Effective hole mass of crystals that contain antimony: search for a target value

This search looked among 9 crystals that contain antimony for one with an effective hole mass of 0.32 mₑ, within 0.01 mₑ, calculating one candidate after another with rSCAN in VASP 6.6.1. Before these calculations, the structures had been relaxed with r2SCAN. Each candidate's band gap, known from previous calculations, is shown in the table below.

| candidate | band gap (eV) |
|---|---|
| Al3SbAsP (Imm2) | 1.39 |
| Al3Ga3Sb5As (P3m1) | 0.36 |
| Al2Ga2SbP3 (Pm) | 0.82 |
| Al6SbAsP4 (C222) | 1.48 |
| Ga6SbAsP4 (C222) | 1.13 |
| Rb2AgSbCl6 (Fm-3m) | 1.58 |
| B3SbAsP (Imm2) | 0.67 |
| AlGa2SbAs2 (I-4m2) | 0.66 |
| Al4GaSb2As3 (R3m) | 0.40 |

Earlier results for crystals that contain antimony showed that those with a larger band gap mostly had a larger effective hole mass. This guided the choice of candidates.

AlGa2SbAs2 came first and gave an effective hole mass of 0.13 mₑ.

This was too low, so a crystal with a larger band gap came next: Rb2AgSbCl6, whose band gap was 1.58 eV. It gave 0.39 mₑ.

A linear estimate from the last two results pointed to a band gap of about 1.33 eV. The nearest remaining candidate was Al3SbAsP (1.39 eV), which gave 0.27 mₑ.

Drawing a straight line through the last two results gave a band gap of about 1.47 eV. Al6SbAsP4, at 1.48 eV, was closest among those left and gave 0.32 mₑ.

The crystal sought had been found, after four runs.